We searched 13 crystals of space group P3m1 for a crystal whose band gap equals 1.0 eV to within 0.1 eV, calculating one candidate at a time with G0W0@PBE in VASP. Structural relaxation had been carried out beforehand with PBEsol, and those structures were used without change.

The table below lists the mean atomic mass, known in advance for each candidate.

```
candidate   mean atomic mass (u)
AlIn3P4                       62
MgBeO2                        16
ZnHgS2                        83
Al3Ga2InN6                    35
ScAlInN3                      38
Y2GaN3                        48
InB2N3                        30
Al4GaInP6                     40
Ca2AsCl                       48
MgZnHgS3                      64
Al2BAs3                       48
MgSiN2                        20
MgZnCdO3                      42
```

Candidates were selected using the trend found earlier for crystals of space group P3m1: a higher mean atomic mass mostly came with a smaller band gap. The search began with MgBeO2, which gave 7.0 eV. The value was above the target. A crystal with a higher mean atomic mass, ZnHgS2 at 83 u, was calculated next and yielded 1.1 eV. This value agreed with the target of 1.0 eV within the tolerance, and the crystal was taken as the one sought.